The task is to find the biaxial strain in the (010) plane that gives In3Ag3SnSb (Pm) a density of 7.854 g/cm³, to within 0.007 g/cm³. The density is calculated with r2SCAN in VASP. Only the settings -2.4, -1.2, 0, +1.2 and +2.4 % can be computed.

A first calculation at -1.2 % gives 7.921 g/cm³.

The current value is too high. Since stretching a crystal usually lowers its density, the setting should move accordingly. The next run uses +1.2 %. Its value is 7.839 g/cm³.

Since the target falls between the values at -1.2 % and +1.2 %, we try 0 %. The result is 7.875 g/cm³.

The search ends without a setting that meets the tolerance. The target of 7.854 g/cm³ is bracketed by the results for 0 % and +1.2 %, which are neighbours. Of these, +1.2 % comes closest, with 7.839 g/cm³. Between the two results, a straight line meets the target near +0.7 %.